The aim was a mean nearest-neighbour distance of 1.60 Å for BeO (wurtzite), to within 0.01 Å, by adjusting the pressure. The calculations used SCAN in VASP 6.6.1. Please keep in mind that only 0, 5, 10 and 20 GPa can be computed. Intermediate settings are not accessible.

At 0 GPa, the calculation gives 1.64 Å.
At this point the result is too high. It is known that pressure usually brings the atoms closer together, so the search moves to 5 GPa. This gives 1.63 Å.
Drawing a straight line through the two most recent points puts the target near 20.0 GPa, so the next run is at 20 GPa, the closest setting available, and it yields 1.60 Å.
This meets the target within the tolerance. The search is complete after three runs.